Among 11 films with (11-20) faces, I looked for one with an ionisation energy of 4.982 eV, within 0.100 eV, calculating the ionisation energy with PBEsol in SIESTA for one candidate at a time.

Earlier calculations provide the band gap for all of the candidates, which I list here.

\begin{tabular}{lrrr}
\hline
candidate & crystal structure & film & band gap (eV) \\
\hline
Cs2TiPCl(11-20) & P-6m2 & 6.4 Å & 0.171 \\
InCuO2(11-20) & P3m1 & 3.5 Å & 0.652 \\
Ga2PN(11-20) & P3m1 & 3.5 Å & 2.285 \\
ZnSnTeC(11-20) & R3m & 3.8 Å & 1.318 \\
GaIn2P3(11-20) & P3m1 & 4.1 Å & 1.825 \\
SiC(11-20) & wurtzite & 6.2 Å, H-capped & 3.272 \\
ZnCdSeS(11-20) & P3m1 & 4.0 Å & 2.885 \\
TaAgO3(11-20) & R-3c & 5.5 Å & 2.327 \\
K2Be2AsP(11-20) & P-6m2 & 3.8 Å & 1.858 \\
Ge7C(11-20) & P3m1 & 7.6 Å & 0.191 \\
BaNiO3(11-20) & P6\_3mc & 11.2 Å & 0.537 \\
\hline
\end{tabular}

For films with (11-20) faces, earlier results indicate that the ionisation energy is mostly higher where the band gap is larger. The choice of candidates followed this.

I began with Ga2PN(11-20), whose ionisation energy came out as 5.456 eV.

Since this exceeds the target, I turned to a crystal with a smaller band gap, namely GaIn2P3(11-20) (1.825 eV), and obtained 5.364 eV.

The result being too high, the next candidate was ZnSnTeC(11-20), which has a smaller band gap (1.318 eV). It gave 5.010 eV.

The search can stop here, as this crystal matches the target value, 4.982 eV.